Which of the 9 crystals of space group I-4m2 has a Fermi velocity of 2.44 ×10⁵ m/s, within 0.20 ×10⁵ m/s? We calculate the Fermi velocity of one candidate after another with LDA in SIESTA. The calculations use crystal structures that had already been relaxed with another method, PBEsol. Each candidate's mean atomic mass is known already. These values are listed below.

| candidate | mean atomic mass (u) |
|---|---|
| GaSb | 95.7 |
| NiPtSi | 94.0 |
| Ni2PdPt | 104.7 |
| Ni2AuPd | 105.2 |
| AlCoCuRu | 62.6 |
| PdPtSi | 109.9 |
| PtSiGe | 98.6 |
| AlCoCuIr | 85.4 |
| AlCoNiCu | 52.0 |

Earlier results for crystals of space group I-4m2 show that those with a higher mean atomic mass mostly have a higher Fermi velocity, and we use this to guide the choice of the next candidate.

Beginning with NiPtSi, we find a Fermi velocity of 5.74 ×10⁵ m/s. Since the result is above the target, we turn to a crystal with a lower mean atomic mass, namely AlCoCuIr (85.4 u). It gives 2.32 ×10⁵ m/s. This crystal satisfies the target of 2.44 ×10⁵ m/s, which ends the search.